Finding the biaxial strain in the (001) plane that gives GeSnO3 (C2/m) its wanted effective electron mass

This search targets an effective electron mass of 0.429 mₑ, within 0.003 mₑ, for GeSnO3 (C2/m). The variable is the biaxial strain in the (001) plane, and rev-vdW-DF2 calculations in VASP 6.6.1 supply each value. Only the settings -1.5, 0, +0.75 and +1.5 % enter the calculations, so the answer must come from among them.

Starting at -1.5 %, we find 0.353 mₑ. With the first run at the edge of the range and its value too low, every remaining candidate lies on one side. The search turns to +0.75 % and obtains 0.429 mₑ. This meets the target of 0.429 mₑ within the tolerance, so no further runs are needed.